At which biaxial strain in the (0001) plane does the minimum direct gap of Ba2LaSbO6 (R-3) come to 3.069 eV, within 0.020 eV? Calculations with PBE in SIESTA answer this. For this exercise, the available settings are limited to -2, -1, 0, +1 and +2 %.

Starting at 0 %, the result is 3.287 eV. With the result above the target and only one run done, the direction is unclear. A run at +2 % gives 3.080 eV. This meets the target: at +2 % the value is 3.080 eV, close enough to 3.069 eV, after two runs in total.